## The biaxial strain in the (111) plane at which HgSe (zinc blende) reaches the wanted strain normal to the plane

The question was which biaxial strain in the (111) plane brings the strain normal to the plane of HgSe (zinc blende) to 2.555 %, give or take 0.200 %. I answered it with r2SCAN+rVV10 runs in VASP 6.6.1. Keep in mind that the settings are limited to -2.4, -1.2, +1.2 and +2.4 %.

I started at -1.2 %. That gave 1.221 %. The value is too low. From physics, a crystal that is stretched in a plane usually gets thinner across it. So the next run uses -2.4 %. The result is 2.454 %. This lies within the tolerance of the target. The search took two runs.